The question here is at which strain along [110] under uniaxial stress the volume per atom of YScN2 (P4/mmm) reaches 13.150 Å³, within 0.010 Å³. It is answered with PET-MAD-S 1.6 calculations in UPET. Calculations for this entry are available only at -0.8, 0, +0.8 and +1.6 %.

The search begins at -0.8 %, where the result is 13.076 Å³. So far the result is too low. It is known that stretching a crystal usually gives it more volume, so +0.8 % is the natural next step, and it gives 13.213 Å³. Taking a straight line through the previous two runs, the target falls at about +0.06 %, and the closest setting that can be used, 0 %, produces 13.144 Å³. This meets the target of 13.150 Å³ within the tolerance, and the search is complete.